**Search over biaxial strain in the (10-10) plane for a target maximum zone-centre phonon frequency without LO shift of Ge (P6_3/mmc)**

The question addressed was at what biaxial strain in the (10-10) plane the maximum zone-centre phonon frequency without LO shift of Ge (P6_3/mmc) would be 319 cm⁻¹, with a tolerance of 1 cm⁻¹. It was answered by a series of Tersoff calculations in LAMMPS. No settings other than 0, +1.2, +2.4 and +3.6 % could be used for the runs.

A first calculation was carried out at +1.2 % and gave 327 cm⁻¹. The result exceeded the target. With only one run, the direction of change was not yet known, so a further run was made at +3.6 %, which gave 319 cm⁻¹. This met the target of 319 cm⁻¹ within the tolerance, and no further runs were made.